**Screening crystals of three elements for a given mean nearest-neighbour distance**

Target: a mean nearest-neighbour distance of 2.7381 Å, within 0.0300 Å, among 11 crystals of three elements. Candidates are computed one by one using r2SCAN in the unnamed code. The mean atomic mass is already known for all candidates:

<table>
<tr><th>candidate</th><th>mean atomic mass (u)</th></tr>
<tr><td>HfNb3O8 (Imm2)</td><td>48.77</td></tr>
<tr><td>TaInO4 (P2/c)</td><td>59.96</td></tr>
<tr><td>YRu2P2 (I4/mmm)</td><td>70.60</td></tr>
<tr><td>Ti2AlIr (P4/mmm)</td><td>78.73</td></tr>
<tr><td>AlAgSe2 (P3m1)</td><td>73.20</td></tr>
<tr><td>NbAlC2 (P-6m2)</td><td>35.98</td></tr>
<tr><td>TlAgS (Pnma)</td><td>114.77</td></tr>
<tr><td>Au6GeSn (Pmm2)</td><td>171.64</td></tr>
<tr><td>Al2CuAg (Heusler)</td><td>56.34</td></tr>
<tr><td>Co3IrSi8 (C2/m)</td><td>49.47</td></tr>
<tr><td>Ga3InSb4 (Amm2)</td><td>101.38</td></tr>
</table>

For crystals of three elements, earlier results mostly pair a higher mean atomic mass with a larger mean nearest-neighbour distance, and this guides the search.

The search begins with AlAgSe2, at 2.5497 Å.

Since the value is too low, we pick Ga3InSb4 with its higher mean atomic mass (101.38 u) and obtain 2.6790 Å.

From a straight line through the last two points, the mean atomic mass should be near 114.26 u. We choose TlAgS, with 114.77 u, and obtain 2.7225 Å.

The target, 2.7381 Å, is met within tolerance, so the search ends with this crystal after three runs.